For ZrTi2Pb3O9 (P4mm), the biaxial strain in the (001) plane was sought at which the minimum direct gap equals 3.6 eV to within 0.1 eV, using VASP with HSE06. The crystal structures used here had previously been relaxed with PBEsol. No settings other than -1, 0, +1 and +2 % are accessible in the calculations.

At 0 %, the first calculation yielded 3.3 eV.

Being below the target, this value calls for a second run to show which way to go. At −1 %, 3.6 eV was obtained. The required value of 3.6 eV is reproduced within the tolerance. No further settings were tried.